Data for crystals of the NiAs type that contain sulfur: locating a given mean nearest-neighbour distance

Which of 8 crystals of the NiAs type that contain sulfur has a mean nearest-neighbour distance of 2.558 Å, within 0.020 Å? To answer this, the mean nearest-neighbour distance is calculated for one candidate at a time with SevenNet-l3i5 in SevenNet 0.13.0.

The table below gives the known mean atomic mass of each candidate.

<table>
<tr><th>candidate</th><th>mean atomic mass (u)</th></tr>
<tr><td>BaS</td><td>84.70</td></tr>
<tr><td>MnS</td><td>43.50</td></tr>
<tr><td>TiS</td><td>39.96</td></tr>
<tr><td>VS</td><td>41.50</td></tr>
<tr><td>ZrS</td><td>61.64</td></tr>
<tr><td>ZnS</td><td>48.72</td></tr>
<tr><td>NiS</td><td>45.38</td></tr>
<tr><td>CdS</td><td>72.23</td></tr>
</table>

Earlier results for crystals of the NiAs type that contain sulfur show that those with a higher mean atomic mass mostly have a larger mean nearest-neighbour distance. This trend, which holds for crystals of the NiAs type that contain sulfur, guides the choice of candidates. The first calculation, for NiS, yields 2.373 Å. This is too low, so the next candidate has a higher mean atomic mass: ZrS, with 61.64 u. It gives 2.663 Å. The result is above the target, which points to a crystal with a lower mean atomic mass. ZnS, whose mean atomic mass is 48.72 u, gives 2.561 Å. The crystal sought has therefore been found, after three runs.